# Which biaxial strain in the (001) plane gives SiCN2 (Pmn2_1) the wanted band gap

To find the biaxial strain in the (001) plane at which the band gap of SiCN2 (Pmn2_1) is 1.989 eV, within 0.007 eV, I ran a series of calculations with r2SCAN+D3(BJ)-ATM in the unnamed plane-wave code. For the structures, I took the ones previously relaxed with r2SCAN. Bear in mind that the calculations can be set up at 0, +1, +2 and +3 % and at no other settings.

I started at +3 % and got 2.107 eV. Since the starting run sat at the extreme end of the range and its result was already too high, the search could only move the other way. I tried +2 % next and got 2.044 eV.

On a straight line through the previous two points the target falls at about +1.1 %. Taking the nearest setting, +1 %, gave 1.993 eV. Since this lies within the tolerance, the search was complete after three runs.

The runs I mentioned are gathered in the following table, in the same order as I ran them.

```
strain (%),band gap (eV)
3,2.107
2,2.044
1,1.993
```